For Zn2CdS3 (P3m1), I searched for the strain along [1-100] under uniaxial stress that sets its mean nearest-neighbour distance to 2.3692 Å, within 0.0006 Å, using TPSS in VASP. The settings available to me were limited to -3.6, -2.4, -1.2 and 0 %.

I began with 0 %, which gives 2.3742 Å. So far the value was too high. It is well established that stretching a crystal usually moves its atoms apart, so the next setting to try was −1.2 %, and it gave 2.3711 Å.

The linear estimate from the last two runs is about −1.9 %. The nearest setting I can use is −2.4 %, which gives 2.3681 Å. No available setting meets the target of 2.3692 Å within the tolerance. It sits between the results for −2.4 % and −1.2 %, which are neighbours, and the nearer one is −2.4 % at 2.3681 Å. Interpolating linearly between the two puts the target at about −2.0 %.

The table below lists every run I have just described, in the order in which I carried them out.

| strain (%) | mean nearest-neighbour distance (Å) |
|---|---|
| 0 | 2.3742 |
| −1.2 | 2.3711 |
| −2.4 | 2.3681 |